Finding the biaxial strain in the plane normal to [001] that gives AlN (wurtzite) a chosen band gap

Calculations with PBEsol in the unnamed plane-wave code are used to find out at which biaxial strain in the plane normal to [001] the band gap of AlN (wurtzite) equals 4.33 eV, within 0.02 eV. Only the following settings are available for runs: -3, -2.4, -1.8, -1.2, -0.6 and 0 %.

At −0.6 %, the starting point, the result is 4.22 eV. We are below the target and do not yet know in which direction the value rises, so a second run is made at 0 %. It yields 4.09 eV. A straight line through the last two runs reaches the target at about −1.11 %. The nearest available setting is −1.2 %, which gives 4.34 eV. That is within the tolerance, and the search is complete.